This section describes how I searched for the share of Li replaced by Na at which the volume per atom of LiNbO3 (R3c) equals 11.66 Å³ within 0.07 Å³, with calculations at the PBEsol level in VASP 6.6.1. Only 0, 25, 50, 75 and 100 % can be used as settings.

I started at 50 %, which gives 11.34 Å³.

Because the result is too low and a single point gives no direction, the next run was at 75 %. It yields 11.67 Å³.

The value is within the tolerance, so the search was complete after two runs.